The target is a density of 3.472 g/cm³ for Y2Mg3As4 (P-43m), within 0.006 g/cm³. The corresponding biaxial strain in the (001) plane is located by a sequence of PBE calculations in Quantum ESPRESSO. Runs can be performed at -0.75, 0, +0.75 and +1.5 % and at no other settings.

The initial run is made at 0 % and yields 3.462 g/cm³. The current value is too low. It is known that stretching a crystal usually lowers its density. The search therefore moves to -0.75 %, which yields 3.491 g/cm³. No available setting meets the tolerance. The neighbouring settings -0.75 % and 0 % bracket the target of 3.472 g/cm³, and of these 0 % comes closest, with 3.462 g/cm³. Interpolating linearly between them gives an estimate of about -0.26 %.